**Tuning the pressure to reach a chosen lattice parameter c for ZrMoN2 (R-3m)**

Using r2SCAN in VASP, we searched for the pressure at which the lattice parameter c of ZrMoN2 (R-3m) equalled 14.806 Å within 0.020 Å. Calculations were limited to the settings 0, 5, 10 and 20 GPa.

Starting at 20 GPa, we found 14.675 Å.

At this stage the value was too low. It is known that pressure usually shortens the lattice parameters. The search therefore continued with 10 GPa, and the result was 14.817 Å.

The run at 10 GPa gave 14.817 Å, which was within the tolerance, so the search ended there.